### The electron affinity across films with (11-20) faces and the crystal closest to a target

Which of these 10 films with (11-20) faces has an electron affinity of 4.6 eV, within 0.1 eV? We calculate the electron affinity one candidate at a time with PBE in Quantum ESPRESSO. Earlier calculations give the band gap of each candidate. The table below lists them.

| candidate | crystal structure | film | band gap (eV) |
|---|---|---|---|
| SiC3(11-20) | R3m | 5.7 Å | 0.5 |
| MgCdTe2(11-20) | R3m | 4.6 Å | 2.4 |
| Al3GaAs3P(11-20) | R3m | 8.0 Å | 1.2 |
| Cd5Se4S(11-20) | R3m | 8.7 Å | 1.4 |
| AlGa2N3(11-20) | P3m1 | 4.8 Å | 1.3 |
| Al4AsP3(11-20) | R3m | 5.9 Å | 0.4 |
| ZnSnO3(11-20) | R3c | 10.7 Å | 0.9 |
| InAlN2(11-20) | R3m | 8.3 Å | 0.7 |
| CdSnTe3(11-20) | R3m | 8.7 Å | 0.8 |
| AlGaInP3(11-20) | P3m1 | 4.0 Å | 2.0 |

The choice follows a trend seen for films with (11-20) faces. Earlier results show that a larger band gap mostly comes with a smaller electron affinity.

The first candidate is CdSnTe3(11-20), and its electron affinity comes out as 4.0 eV.

Since that is too low, we choose Al4AsP3(11-20), with a smaller band gap of 0.4 eV, and obtain 5.1 eV.

Too high, which points to a larger band gap. InAlN2(11-20), at 0.7 eV, gives 4.3 eV.

A linear estimate through the last two points suggests a band gap near 0.6 eV. SiC3(11-20), with 0.5 eV, is the nearest candidate left, and it gives 4.6 eV.

The search stops with this crystal, since it is the one we were looking for.